Using VASP 6.6.1 at the ωB97X level, I search for the share of Zn replaced by Hg that brings the band gap of ZnS (zinc blende) to 8.0 eV, with a tolerance of 0.2 eV. All structures were relaxed with r2SCAN prior to the calculations reported here. Calculations were feasible at 0, 25, 50, 75 and 100 % and at no other setting.

A first calculation at 100 % results in 4.5 eV. My first result, obtained at one limit of the settings, was below the target. With only one direction left to explore, I ran 75 % next and obtained 5.2 eV. Moving on in the same direction to 50 %, since the last step fell short, I find 5.9 eV. The change was in the right direction yet too small. I move further, to 0 %, and obtain 8.0 eV. The result agrees with 8.0 eV within the tolerance, which concluded the search. In total I made four runs.